Following the minimum direct gap of B2PN (P-4m2) as the strain along [001] under uniaxial stress changes, up to the target value

For B2PN (P-4m2), where does the minimum direct gap hit 0.63 eV, to within 0.01 eV, as we vary the strain along [001] under uniaxial stress? We find out with PBE in ABINIT. What we have to work with is a fixed set of settings, namely 0, +1.5, +3 and +4.5 %.

Beginning at 0 %, the result is 0.50 eV.

An extreme setting was tried first, and its value is too low. The search therefore moves to the remaining side, starting with +3 %, which yields 0.59 eV.

The linear estimate from the last two runs is about +4.3 %. We take +4.5 %, as close as we can get, which gives 0.63 eV.

That is close enough, and with three runs made the search is finished.

The following table lists each of these runs, from the first one to the last.

```
strain (%),minimum direct gap (eV)
0,0.50
3,0.59
4.5,0.63
```